**Band gap of CaSO4 (Cmcm) as a function of biaxial strain in the (100) plane**

The task is to locate the biaxial strain in the (100) plane for which the band gap of CaSO4 (Cmcm) equals 8.01 eV, with a tolerance of 0.01 eV. All runs use HSE06@PBE in GPAW 26.7.0. The crystal structures were relaxed beforehand with PBEsol. Calculations are available only at -0.5, 0, +0.5 and +1 %, so the question can be answered only for these settings.

For the first run, at 0 %, the value obtained is 8.11 eV. The value is too high. Since one run alone does not indicate the direction, a second calculation follows at +0.5 %, yielding 8.06 eV. The last two runs, joined by a straight line, point to roughly +1.00 %. Since +1 % is the nearest setting available, it is calculated next and gives 8.01 eV. In total three runs were needed, as this result falls within the tolerance.